At which thickness of a film with (110) faces does CoSi2 (fluorite) reach a surface energy of 2.001 J/m², within 0.002 J/m²? Runs with PBEsol in VASP 6.6.1 answer this. The available settings are 3.8, 5.6, 7.5 and 9.4 Å, and no others can be run.

The first calculation, at 7.5 Å, returns 1.994 J/m². Result too low, direction unknown. At 3.8 Å: 1.872 J/m². Wrong direction. Switching to 9.4 Å gives 2.000 J/m². That meets the target of 2.001 J/m² within tolerance. Search closed after three runs.

The table below lists every run from this entry in order of execution.

| thickness (Å) | surface energy (J/m²) |
|---|---|
| 7.5 | 1.994 |
| 3.8 | 1.872 |
| 9.4 | 2.000 |